I ask which of 10 crystals of space group R-3c has a band gap of 3.696 eV, within 0.200 eV, and calculate the band gap one candidate at a time with optB88-vdW in SIESTA.

Earlier calculations give the volume per atom for each candidate, as summarised below.

```
candidate	volume per atom (Å³)
GaF3	11.3
Sr3As2	37.1
CdCO3	11.8
MgCO3	9.5
YAlO3	10.4
Al2O3	8.8
CaCO3	12.4
AlF3	10.5
InF3	13.9
Rh2O3	10.9
```

I guide the selection by a trend seen in earlier results for crystals of space group R-3c: a larger volume per atom mostly comes with a smaller band gap. I begin with GaF3 and find a band gap of 4.639 eV. The result exceeds the target. I therefore choose InF3, whose volume per atom is larger at 13.9 Å³, and obtain 3.805 eV. The value agrees with 3.696 eV within the tolerance, so this crystal is the answer to the search.